# Finding the share of Co replaced by Ni at which Ti2CoW (P4/mmm) reaches a target transverse speed of sound

The goal is a transverse speed of sound of 2.542 km/s for Ti2CoW (P4/mmm), within 0.010 km/s, by adjusting the share of Co replaced by Ni. The runs below were done with r2SCAN in the unnamed code. Only the following settings can be run: 0, 33.3, 66.7 and 100 %.

Starting at 0 %, the calculation gives 2.725 km/s. At an end of the range, the first value was too high. There is nothing further out to try, so the search steps inward to 66.7 %, where the value is 2.507 km/s. With the target between the values at 0 % and 66.7 %, the next setting is 33.3 %. The result is 2.541 km/s. That counts as a match for the target, and the search is finished after three runs. Interpolated between the calculated points, the setting for exactly 2.542 km/s is roughly 33.1 %.